Search over biaxial strain in the (001) plane for a set volume per atom of Ca3SiO (Imma)

At what biaxial strain in the (001) plane does the volume per atom of Ca3SiO (Imma) reach 19.94 Å³, within 0.06 Å³? To be settled by PET-OMAD-S calculations in UPET. Only -2, -1, 0, +1 and +2 % can be run, and nothing else is available.

Began at 0 % and got 20.22 Å³. The result is too high, and stretching a crystal usually gives it more volume. Moved to −2 % accordingly, which gives 19.63 Å³.

The last two runs, joined by a straight line, meet the target at roughly −0.9 %. Using −1 %, the nearest available, gives 19.92 Å³. That meets the target of 19.94 Å³ within tolerance. No further runs needed.